The question is which of 14 crystals that contain germanium has a transverse speed of sound of 2.40 km/s, within 0.10 km/s. The transverse speed of sound is calculated with GFN1-xTB in tblite, one candidate at a time. For each candidate, the volume per atom had already been calculated. These values are as follows.

```
candidate    structure  volume per atom (Å³)
GeC        zinc blende                  12.4
GeSnC14           Amm2                   7.2
Si5Ge5Sn2           Cm                  24.3
SiGe             P-6m2                  23.2
SiGe2Sn          P-4m2                  25.2
Si7GeSnC7         P3m1                  12.6
SiGe4Sn3         P-43m                  26.7
Si3Ge6Sn5          R3m                  26.7
GeC             P6_3mc                  12.4
TaSi3Ge3C         P3m1                  19.2
Si5Ge3           P-43m                  22.8
Si2GeSn3          P3m1                  27.7
ZrSi4GeN8           Pm                  12.0
SiGe8Sn3          P31m                  25.9
```

Earlier results for crystals that contain germanium show that those with a larger volume per atom mostly have a lower transverse speed of sound, and this trend guided the choice.

For GeC (P6_3mc), the first crystal calculated, the transverse speed of sound is 4.39 km/s.

As the value is above the target, Si5Ge3 is chosen next for its larger volume per atom of 22.8 Å³, and it gives 3.56 km/s.

The result lies above the target, and the search moves to a larger volume per atom. For Si2GeSn3 (27.7 Å³) the calculation yields 2.12 km/s.

This is too low, so a crystal with a smaller volume per atom is taken next: SiGe8Sn3, with a volume per atom of 25.9 Å³. It gives 2.24 km/s.

Drawing a straight line through the last two points suggests a volume per atom of roughly 23.5 Å³, and SiGe, at 23.2 Å³, is the closest candidate left. Its value is 3.22 km/s.

A straight line through the last two results puts the target at a volume per atom of about 25.5 Å³. Of the remaining candidates, SiGe2Sn comes closest with 25.2 Å³, and it gives 2.38 km/s.

Its result meets the target of 2.40 km/s within the tolerance, which identifies it as the crystal sought.